Goal: pick, from 9 crystals that contain gallium, a crystal with an effective electron mass of 0.34 mₑ within 0.01 mₑ. The effective electron mass comes from PW91 runs in SIESTA, one candidate at a time. A prior PBE relaxation fixes the structures used here. Earlier calculations supply the band gap for every candidate. The table collects these values.

```
candidate	structure	band gap (eV)
Ga5As2P3	R3m	0.947
Ga2O3	C2/m	1.877
Al3GaInN5	R3m	1.321
Ga4As3P	R3m	0.482
ScGa3O6	Cm	2.431
Sc3Al2Ga2InO12	R3	3.639
AlGa3O6	Cm	2.358
ScAl2GaN4	Pm	3.156
AlGa4As5	Cm	0.455
```

Within crystals that contain gallium, a larger band gap mostly means a larger effective electron mass, as earlier results show. This trend steers the selection. Starting with AlGa3O6, we obtain 0.26 mₑ. To raise the value, we pick a crystal with a larger band gap, ScAl2GaN4 at 3.156 eV. It gives 0.31 mₑ. The linear estimate from the last two results points to a band gap near 3.635 eV. We take Sc3Al2Ga2InO12 (3.639 eV), the nearest of those left, and get 0.43 mₑ. After three runs, the search stops with no hit. The rule that guides it points to a band gap from 3.156 eV to 3.639 eV, and the remaining candidates all lie outside that window. ScAl2GaN4 comes closest, with 0.31 mₑ.